This part of the data set records a search for the share of Ti replaced by Si that brings the lattice parameter c of TiO2 (I4_1/amd) to 9.39 Å, to within 0.02 Å, using calculations with PW91 in SIESTA 5.4.2. The settings available for runs are 0, 25, 50, 75 and 100 %, and each run uses exactly one of them.

The first run, at 0 %, gives 9.69 Å. The search began at one end of the settings, where the result turned out too high. Only one direction was left open after that, and the following run, at 50 %, gave 9.40 Å. That result lies close enough to the target of 9.39 Å, and no further runs were needed.